**Screening films that contain phosphorus for a target ionisation energy**

To find which of 12 films that contain phosphorus came to an ionisation energy of 5.53 eV, within 0.06 eV, candidates were calculated singly in GPAW 26.7.0 with LDA. Below, each candidate is listed with its mean nearest-neighbour distance, taken from earlier calculations.

```
candidate,crystal structure,film,mean nearest-neighbour distance (Å)
AlIn2As2P(010),Cm,6.2 Å,2.437
Al2GaP3(010),Imm2,11.7 Å,2.333
InP(10-10),wurtzite,10.7 Å,2.481
AlInAsP(11-20),R3m,10.1 Å,2.415
ZnCdPF(11-20),P-6m2,8.1 Å,2.275
Ga2SbP(110),–,"8 Å, Sb at the surface",2.378
AlP(110),zinc blende,9.6 Å,2.328
GaP(11-20),wurtzite,9.6 Å,2.328
LiZrSiP(100),P4/nmm,3.5 Å,2.386
Al2PN(11-20),P3m1,5.2 Å,1.954
BP(110),–,"8 Å, P at the surface",1.907
Ga2AsP(110),–,"8 Å, As at the surface",2.348
```

Earlier results for films that contain phosphorus showed that those with a larger mean nearest-neighbour distance mostly had a lower ionisation energy, and this guided the choice of candidates.

AlIn2As2P(010) was calculated first. Its ionisation energy was 5.38 eV. To raise the value, LiZrSiP(100) was calculated next, its mean nearest-neighbour distance being 2.386 Å and thus smaller. The result was 3.97 eV. The value for LiZrSiP(100) ran against the rule of thumb. The mean nearest-neighbour distance was therefore not the only factor. Since the value fell short of the target, the next candidate was BP(110), with a smaller mean nearest-neighbour distance of 1.907 Å. Its result was 5.82 eV. Taking a linear estimate through the two latest results, the target corresponded to a mean nearest-neighbour distance of about 1.982 Å. Al2PN(11-20) came nearest with 1.954 Å and gave 5.53 eV. The crystal therefore met the requirement, and the search stopped here.